# Finding the biaxial strain in the (001) plane at which Ga2HgSe4 (I-4) reaches a target in-plane stress

The task is to bring the in-plane stress of Ga2HgSe4 (I-4) to 0.432 GPa, within 0.090 GPa, by changing the biaxial strain in the (001) plane. Each run is a PET-MAD-S 1.6 calculation in UPET. The available settings are -2, -1, +1 and +2 %. Runs at any other setting are not possible.

At −2 %, the first run gives −0.960 GPa. The last run gives a value that is too low. The next setting follows from the fact that more stretching needs more tensile stress. It is +1 %, and it gives 0.419 GPa. This is close enough to 0.432 GPa. The search ends after two runs.